The aim was to find which of 11 crystals of three elements has a mean nearest-neighbour distance of 1.64 Å, within 0.02 Å. Candidates were calculated one after another using RPBE in Quantum ESPRESSO. Each candidate is listed below with its known mean atomic mass.

| candidate | structure | mean atomic mass (u) |
|---|---|---|
| NaLuO2 | I4_1/amd | 57.5 |
| TaNbP2 | P-6m2 | 84.0 |
| TaCo2Ru | P4/mmm | 100.0 |
| Ga4PN3 | P-43m | 44.0 |
| Ta4Ge3C | P-43m | 119.2 |
| ZrHfN2 | P4/mmm | 74.4 |
| TaCu2Ru | P4/mmm | 102.3 |
| TaVN | P3m1 | 82.0 |
| AlBN2 | P3m1 | 16.5 |
| Y2Mg3As4 | P-43m | 61.2 |
| LiAlSe2 | I-42d | 48.0 |

Among crystals of three elements, a higher mean atomic mass mostly goes with a larger mean nearest-neighbour distance, according to earlier results. We use this to guide the search. The first calculation, for Ga4PN3, gave 2.07 Å. To lower the result, the next candidate needed a lower mean atomic mass. AlBN2, with 16.5 u, gave 1.65 Å. It is therefore the crystal that was looked for. The search required two runs.